Which pressure gives W (bcc) a mean nearest-neighbour distance of 2.741 Å, within 0.001 Å? Calculations with SevenNet-l3i5, carried out in SevenNet, settle this. The accessible settings are limited to 0, 2.5, 5 and 7.5 GPa.

Starting at 0 GPa, the calculation returns 2.762 Å. Because pressure usually brings the atoms closer together, the search can respond to a value that is too high in a definite way. It continues with 2.5 GPa. That run gives 2.755 Å.

A straight line through the last two runs reaches the target at about 7.5 GPa. The nearest available setting is 7.5 GPa, which gives 2.741 Å. This lies within the tolerance of the target, and the search ends.